**Target mean nearest-neighbour distance for ZrNiGe2 (Pmn2_1): search over biaxial strain in the (001) plane**

This search targets a mean nearest-neighbour distance of 2.4904 Å, within 0.0009 Å, for ZrNiGe2 (Pmn2_1), varying the biaxial strain in the (001) plane. All runs use PET-OMAD-S in UPET. Calculations are available only at the following settings: 0, +0.5, +1 and +1.5 %.

A first calculation at 0 % gives 2.4792 Å. It is known that stretching a crystal usually moves its atoms apart. As the value was too low, the search moved to +1 %, and the result was 2.4882 Å. The last step went in the right direction but not far enough. The next run, further on at +1.5 %, gives 2.4925 Å. The target of 2.4904 Å falls between the results for +1 % and +1.5 %, which are neighbouring settings. Both results miss it by more than the tolerance. The nearest is +1.5 %, which gives 2.4925 Å. On a straight line between the two, the target corresponds to roughly +1.26 %.